### Finding the pressure that gives IrMoSiGe (Pmm2) a chosen mean nearest-neighbour distance

At which pressure does the mean nearest-neighbour distance of IrMoSiGe (Pmm2) reach 2.5958 Å, within 0.0020 Å? Calculations with PBE in VASP 6.6.1 answer this. Only a discrete set of settings can be examined here, namely 0, 3, 6 and 9 GPa.

The search starts at 0 GPa, where the calculation gives 2.6179 Å. The value so far is too high. Since pressure usually brings the atoms closer together, the next setting lies on the side that corrects this, and it is 6 GPa. It gives 2.5965 Å. The result meets the target of 2.5958 Å within the tolerance, which ends the search after two runs.